### Search for a target minimum direct gap among crystals of space group P3m1

This entry documents a search among 9 crystals of space group P3m1 for a minimum direct gap of 0.78 eV (tolerance 0.09 eV), evaluating candidates individually with LDA in Quantum ESPRESSO. The crystal structures were relaxed beforehand with r2SCAN.

For every candidate, the mean atomic mass is available in advance, as shown here.

| candidate | mean atomic mass (u) |
|---|---|
| Ga2AsP | 61.3 |
| ZnCdTe2 | 108.2 |
| YScInN3 | 48.5 |
| Al3GaIn2P6 | 47.2 |
| CdPbTe2 | 143.7 |
| Al3GaB2N6 | 21.4 |
| ScAl2InN4 | 33.7 |
| YScGaN3 | 40.9 |
| La2YSc3O9 | 43.0 |

Earlier results for crystals of space group P3m1 show that those with a higher mean atomic mass mostly have a smaller minimum direct gap. This guides the choice of the next candidate.

For Al3GaIn2P6, the first crystal calculated, the minimum direct gap is 0.97 eV. To bring the result down, a crystal with a higher mean atomic mass is chosen, namely YScInN3 at 48.5 u, and it yields 1.91 eV. For YScInN3, the value departed from the target against expectation, which indicates that the mean atomic mass is not the only relevant factor. As the result exceeds the target, the next candidate should have a higher mean atomic mass. ZnCdTe2, with 108.2 u, yields 0.46 eV. Since the result is below target, Ga2AsP is chosen for its lower mean atomic mass of 61.3 u. It gives 0.77 eV. The result is close enough to 0.78 eV, so this is the crystal that was looked for. The search took four runs.